For Si2GeN4 (Pm), the biaxial strain in the (100) plane is varied until the calculated band gap equals 3.669 eV within 0.010 eV. All runs use PBE+D3(BJ) in SIESTA 5.4.2. All crystal structures had been relaxed with PBE before the present calculations were made. Only the following settings can be evaluated: -2.4, -1.6, -0.8 and 0 %.

The starting point is 0 %. The result there is 3.426 eV. The first run used the setting at one end of the available range, and its result was too low. Only settings on one side therefore remain, and the next run uses -1.6 %. It gives 3.631 eV. The previous step moved toward the target without reaching it. A run further on, at -2.4 %, yields 3.669 eV. This is within the tolerance of the target, and the search ends.